Finding the pressure that gives NiAsSe (P2_13) the density we want

Which pressure gives NiAsSe (P2_13) a density of 7.84 g/cm³, to within 0.04 g/cm³? We find out by calculating with PBE in VASP 6.6.1. Here the calculations cover 0, 4, 8 and 16 GPa and no other settings.

We start at 4 GPa and get 7.21 g/cm³.

Right now we are too low. Here the physics helps: pressure raises the density. That points us to 16 GPa, which gives 7.83 g/cm³.

Close enough: the result sits within the tolerance, so the search ends here.